We look for the biaxial strain in the (001) plane that gives ZnCd3Se3S (Pm) a mean nearest-neighbour distance of 2.555 Å, within 0.001 Å. Each run is a PET-OMat-S calculation in UPET 0.3.1. Runs were possible at a fixed set of settings only. These were 0, +0.8, +1.6 and +2.4 %.

A first calculation at 0 % gives 2.537 Å. It is known that stretching a crystal usually moves its atoms apart. With the value too low, the search turns to +1.6 %. The result there is 2.549 Å.

A linear estimate puts the target at roughly +2.40 %. We try +2.4 %, the nearest setting, and get 2.555 Å. That meets the target of 2.555 Å, so the search is over.